**Search for a target maximum atomic spin moment among crystals that contain niobium**

We search 13 crystals that contain niobium for a maximum atomic spin moment of 1.95 μB, within 0.10 μB, calculating one candidate at a time with PBEsol in GPAW 26.7.0.

The following table gives each candidate with its density of states near the Fermi level, taken from earlier calculations.

| candidate | structure | DOS within 0.2 eV of the Fermi level (states/eV per atom) |
|---|---|---|
| NbCoAgRu | Pmmm | 0.663 |
| NbMn2Al | Heusler | 0.752 |
| NbCo | WC type | 1.261 |
| NbMnB2O6 | R-3 | 0.358 |
| BaNbMnBi2 | I-4m2 | 0.546 |
| NbMnN | I4_1md | 0.565 |
| Nb2CrFe | P4/mmm | 0.702 |
| NbZn2Fe | P4/mmm | 0.526 |
| NbMnC2 | Amm2 | 0.530 |
| NbVCo3Cu3 | P-4m2 | 1.032 |
| NbMnSi2 | Pmn2_1 | 0.571 |
| NbCoCu | Imma | 1.270 |
| NbCrPb | P-62m | 0.845 |

The choice is guided by earlier results for crystals that contain niobium, in which a higher density of states near the Fermi level mostly coincides with a smaller maximum atomic spin moment.

The first candidate is Nb2CrFe, with a maximum atomic spin moment of 0.56 μB.

This is too low, so a crystal with a lower density of states near the Fermi level is next: NbZn2Fe, with a density of states near the Fermi level of 0.526 states/eV per atom. It gives 2.41 μB.

A straight line through the last two results puts the target at a density of states near the Fermi level of about 0.570 states/eV per atom. Of the remaining candidates, NbMnSi2 comes nearest (0.571 states/eV per atom) and gives 1.22 μB.

The value is too low, so we turn to BaNbMnBi2, whose density of states near the Fermi level is lower at 0.546 states/eV per atom. Its result is 3.08 μB.

This is too high, so a crystal with a higher density of states near the Fermi level is next: NbMnN, with a density of states near the Fermi level of 0.565 states/eV per atom. It gives 1.92 μB.

This crystal meets the target of 1.95 μB within the tolerance, and the search stops.